Volume per atom of GaIn3As2P2 (Cm) as a function of biaxial strain in the (001) plane

The aim was to find the biaxial strain in the (001) plane at which the volume per atom of GaIn3As2P2 (Cm) reached 25.8 Å³, within 0.1 Å³. This was answered with PET-OMAD-S calculations in UPET. No runs were possible between or beyond the listed settings, which were 0, +1.5, +3 and +4.5 %.

The first run, at 0 %, gave 25.4 Å³.
With the value so far too low, the search moved to the side indicated by the physics, because stretching a crystal usually gives it more volume. The run at +1.5 % gave 25.8 Å³.
The value lay within the tolerance, which ended the search.